**Value of share of Si replaced by Ge giving a required lattice parameter a for CuPdSi4 (R-3m)**

At which share of Si replaced by Ge does the lattice parameter a of CuPdSi4 (R-3m) reach 4.1686 Å, within 0.0090 Å? Calculations with r2SCAN+rVV10 in the unnamed plane-wave code answer this. Calculations can be run at 0, 25, 50, 75 and 100 % only.

First run at 75 %: 4.2088 Å.
This is too high, and one run does not show which way to go. A second run at 100 % gives 4.2503 Å.
The last two runs, joined by a straight line, put the target at about 51 %. The run at 50 %, nearest available, gives 4.1705 Å.
That is close enough to the target, so the search stops here.